For CaS (rock salt), the question is which share of S replaced by O gives a mean nearest-neighbour distance of 2.79 Å, with a tolerance of 0.02 Å. The runs use PBEsol in VASP. Calculations are available only at 0, 25, 50, 75 and 100 %.

At 50 %, the first calculation gives 2.64 Å. Too low so far. A second run at 100 % is needed to see which way to go, and it gives 2.39 Å. On a straight line through the last two runs, the target falls at roughly 20 %. The next run is therefore at 25 %, which gives 2.74 Å. Going further in the same direction, the next run is at 0 %, which gives 2.82 Å. Since 0 % and 25 % are neighbouring settings whose results bracket the target of 2.79 Å, and neither is within the tolerance, no setting fits. The best available is 0 %, giving 2.82 Å. Joining the two results by a straight line suggests about 9 %.